We look for the biaxial strain in its plane that brings the electron affinity of PdTe2 (single layer) to 3.945 eV, allowing a deviation of 0.009 eV. Each run uses PBEsol in VASP. Runs are possible at -2, -1, 0, +1 and +2 % and at no other setting.

A first run is made at +2 %, and it gives 4.018 eV.

Next comes +1 %, which gives 3.951 eV. It is chosen because the first run, made at the extreme setting, gave a value that was too high, so only settings on the opposite side are left to try. Since this value lies within the tolerance, no further run is needed.